The question addressed is which biaxial strain in the (001) plane brings the density of Cs2SnI5Br (I4mm) to 4.552 g/cm³, within 0.007 g/cm³. Answers are obtained from PET-MAD-S 1.6 calculations carried out in UPET 0.3.1. Within this study, a crystal can be evaluated at -1.2, 0, +1.2 and +2.4 % only.

Starting at 0 %, one obtains 4.643 g/cm³.

The result up to this point is too high. Given that stretching a crystal usually lowers its density, the setting +2.4 % is examined next. It gives 4.549 g/cm³. The target of 4.552 g/cm³ is thereby met within the tolerance, and the search stops here.